Task: find the biaxial strain in the (010) plane at which the density of SnSiO4 (Cmmm) reaches 5.79 g/cm³, within 0.01 g/cm³. Each run calculates the density with rigid-ion Morse in LAMMPS 22 Jul 2025. Calculations can be run at 0, +0.5, +1 and +1.5 % and at no other settings.

At +1.5 %, the first calculation gives 5.65 g/cm³.

With the value too low, the search moves toward +0.5 % because stretching a crystal usually lowers its density. That run gives 5.74 g/cm³.

The last two runs give a linear estimate of about -0.06 %, so the next run is at 0 %, the nearest available setting. It gives 5.79 g/cm³.

This meets the target 5.79 g/cm³ within the tolerance. The search ends here, after three runs.